This section traces a search for the biaxial strain in the (001) plane at which the maximum zone-centre phonon frequency without LO shift of SnO2 (P4_2/mnm) equals 662.0 cm⁻¹, within 3.0 cm⁻¹, based on PET-OMat-S+D3(BJ) calculations performed in UPET. It should be kept in mind that the calculations were restricted to 0, +1.2, +2.4 and +3.6 %.

At 0 %, the initial run returns 723.1 cm⁻¹. Starting from an end setting, the search obtained a value above the target, so only settings on the opposite side remain under consideration. Of these, +2.4 % is taken next and gives 682.5 cm⁻¹. Fitting a straight line to the last two results gives an estimate of about +3.6 %. The nearest available choice is +3.6 %, where the calculation returns 663.9 cm⁻¹. This meets the target of 662.0 cm⁻¹ within the tolerance, which concludes the search after three runs.